A search was made for the strain along [0001] under uniaxial stress at which the band gap of ZnHgS2 (P3m1) equals 0.70 eV to within 0.01 eV, using PW91 as implemented in SIESTA 5.4.2. Only the settings -1.6, -0.8, 0, +0.8 and +1.6 % can be examined, as the runs are restricted to these values.

The search begins at 0 %, where the value is 0.66 eV. To learn how the value responds, a second run at −0.8 % follows the first, too low, result. It gives 0.70 eV. This is close enough to the target of 0.70 eV, and the search ended after two runs.